The question here: at what biaxial strain in the (001) plane does the band gap of MgTi2O5 (Cmcm) reach 2.75 eV, within 0.01 eV? We answer it with LDA calculations in CP2K. The structures used here had already been relaxed with PBE. Only the settings -2, -1, 0, +1 and +2 % can actually be computed here.

The first run, at +2 %, gives 2.60 eV. We started at the edge of the range and landed too low. From here the search can only go one way, so we try +1 %. This gives 2.66 eV.

Closer, but short of the target, so the next run is at -1 %, a bit further. Result: 2.75 eV. That is within the tolerance, so the search ends here after three runs.

The table below lists all the runs described above, in the order they were made.

| strain (%) | band gap (eV) |
|---|---|
| 2 | 2.60 |
| 1 | 2.66 |
| -1 | 2.75 |